# Screening films that contain zinc for a target ionisation energy

Among 11 films that contain zinc, one with an ionisation energy of 4.191 eV ± 0.070 eV is sought. Each candidate is calculated in turn, using PBEsol in GPAW. Mean nearest-neighbour distance from earlier calculations, by candidate:

```
candidate        crystal structure                     film  mean nearest-neighbour distance (Å)
ZnGeN2(11-20)                  R3m                    9.5 Å                               1.8576
Zn3TeSe2(10-10)                  –  10 Å, Te at the surface                               2.4401
Zn3TeS2(10-10)                   –  10 Å, Te at the surface                               2.3381
ZnCdO2(11-20)                  R3m                    6.7 Å                               1.9529
ZnPbS2(010)                     Cm                    3.7 Å                               2.3563
ZnO(001)                 rock salt                   10.7 Å                               2.1196
Zn2HgTe3(11-20)               P3m1                    4.4 Å                               2.5905
ZnCdSe2(010)                Pmc2_1                    7.2 Å                               2.4794
SrZn2P2(11-20)               P-3m1                    4.0 Å                               2.4616
CaZnF4(001)                 I4_1/a                    5.5 Å                               1.9666
ZnBi(001)                     Pbca                    8.3 Å                               2.6143
```

Guide for the choice: in earlier results on films that contain zinc, those with a larger mean nearest-neighbour distance mostly had a lower ionisation energy.

ZnO(001) is calculated first: 5.169 eV. A candidate with a larger mean nearest-neighbour distance should bring the value down. The next one is ZnPbS2(010), whose mean nearest-neighbour distance is 2.3563 Å, and it gives 5.576 eV. ZnPbS2(010) moves the value away from the target. The rule of thumb fails here, and mean nearest-neighbour distance is not the only factor. The search continues. A candidate with a larger mean nearest-neighbour distance should bring the value down. The next one is ZnBi(001), whose mean nearest-neighbour distance is 2.6143 Å, and it gives 4.133 eV. This crystal is the one sought. Search complete.